This workflow looks for the biaxial strain in the (0001) plane that brings the strain normal to the plane of Sb2S3 (R-3m) to 1.3 %, with a tolerance of 0.2 %. The calculations use PBE+D3(BJ) in VASP. No run can be made at settings other than -2.4, -1.2, +1.2 and +2.4 %.

The starting point is +2.4 %, and the result there is −2.5 %.
The next setting follows from the fact that a crystal that is stretched in a plane usually gets thinner across it. Since the value so far is too low, the run is made at +1.2 %, and the result is −1.2 %.
From the last two runs, a linear estimate puts the target at about −1.1 %. The run is made at −1.2 %, the nearest available setting, and gives 1.2 %.
The search is complete after three runs, because this value is within the tolerance.